At which strain along [111] under uniaxial stress does the density of MnCoRhGe (F-43m) come to 9.571 g/cm³, within 0.008 g/cm³? Calculations with PBEsol in the unnamed plane-wave code answer the question. Runs exist only at the following settings: -2, -1, 0, +1 and +2 %.

The first run, at −1 %, gives 9.658 g/cm³. Because the value is too high and stretching a crystal usually lowers its density, the search chooses +1 % next. That run returns 9.574 g/cm³. The target, 9.571 g/cm³, is reached within the tolerance, and the search stops.